We search among 14 crystals with the rock-salt structure for a crystal with a maximum zone-centre phonon frequency without LO shift of 148.98 cm⁻¹, within 10.00 cm⁻¹. We calculate the maximum zone-centre phonon frequency without LO shift for one candidate at a time with RPBE in VASP 6.6.1. The table below gives the mean nearest-neighbour distance of every candidate from earlier calculations.

| candidate | mean nearest-neighbour distance (Å) |
|---|---|
| TiN | 2.1382 |
| TaC | 2.2485 |
| TaSi | 2.5888 |
| LaP | 3.0482 |
| InN | 2.3727 |
| ScBi | 3.0505 |
| VC | 2.0906 |
| ZrN | 2.3097 |
| HfN | 2.2801 |
| ScSb | 2.9747 |
| HfC | 2.3361 |
| NbN | 2.2194 |
| TaB | 2.3109 |
| TaP | 2.5442 |

The choice of candidates follows a trend seen in earlier results for crystals with the rock-salt structure. In these, a larger mean nearest-neighbour distance usually comes with a lower maximum zone-centre phonon frequency without LO shift. For NbN, the first candidate, the calculation gives 358.61 cm⁻¹. To bring the value down, we move to TaP, which has a larger mean nearest-neighbour distance (2.5442 Å). Its result is 250.48 cm⁻¹. Since the result is too high, the next candidate has a larger mean nearest-neighbour distance. TaSi (2.5888 Å) gives 348.52 cm⁻¹. TaSi departs from the expected trend and moves the value away from the target. Other factors than the mean nearest-neighbour distance play a role, and the search continues. A larger mean nearest-neighbour distance should lower the result, so we calculate LaP, with 3.0482 Å, and find 149.71 cm⁻¹. This crystal is therefore the one we look for, and the search ends.